This section locates the share of Ge replaced by Si at which the calculated volume per atom of LiAlGe (half-Heusler) equals 17.204 Å³, within 0.030 Å³. All runs use PET-OMAD-S in UPET. Calculations are available only at 0, 25, 50, 75 and 100 %.

Starting from 100 %, the calculation gives 17.104 Å³. The opening run at the edge of the range produced a value that is too low. With one side excluded, the search continues at 75 %, which yields 17.213 Å³. No further adjustment is required, as this result meets the tolerance.